The strain along [0001] under uniaxial stress is sought at which the band gap of ScAlGaInO6 (R3) comes to 2.99 eV, to within 0.01 eV. Runs use PBEsol with VASP 6.6.1. The entries for this crystal cover -0.75, 0, +0.75 and +1.5 % and no other settings.

First run: 0 %, giving 3.06 eV.

Too high so far. A second run at +0.75 % fixes the direction and gives 3.03 eV.

The last two results, joined by a straight line, point to about +1.75 %. At +1.5 %, the nearest setting, the result is 2.99 eV.

With this run the target of 2.99 eV is reached within the tolerance, after three runs in all.